**Finding the biaxial strain in the (11-20) plane at which CdTe (wurtzite) has the desired mean nearest-neighbour distance**

The aim is to find the biaxial strain in the (11-20) plane at which the mean nearest-neighbour distance of CdTe (wurtzite) comes to 2.860 Å, within 0.001 Å. Calculations with r2SCAN in the unnamed code are used for this. Runs may be made at 0, +1, +2 and +3 %. No other settings are possible.

The search begins at 0 %, with a result of 2.839 Å. The value obtained is too low. Physically, stretching a crystal usually moves its atoms apart. The search accordingly proceeds to +1 %, with a result of 2.845 Å.

The last two runs, joined by a straight line, point to about +3.5 %. At +3 %, the nearest setting available, the result is 2.860 Å. This agrees with the target of 2.860 Å within the tolerance. The search stops.